This workflow looks for the biaxial strain in the (0001) plane that brings the density of SiC (R3m) to 3.26 g/cm³, with a tolerance of 0.01 g/cm³. The calculations use MACE-MPA-0+D3(BJ) in MACE. Calculations are possible at -1.6, -0.8, 0, +0.8 and +1.6 %. Settings in between these values are not covered.

Starting at 0 %, the calculation returns 3.21 g/cm³. The next setting follows from the fact that stretching a crystal usually lowers its density. Since the value so far is too low, the run is made at -1.6 %, and the result is 3.31 g/cm³. A linear estimate from the last two results places the target near -0.80 %. The next run is therefore at -0.8 %, the closest setting available, and it gives 3.26 g/cm³. This result is within the tolerance, so the search ends here.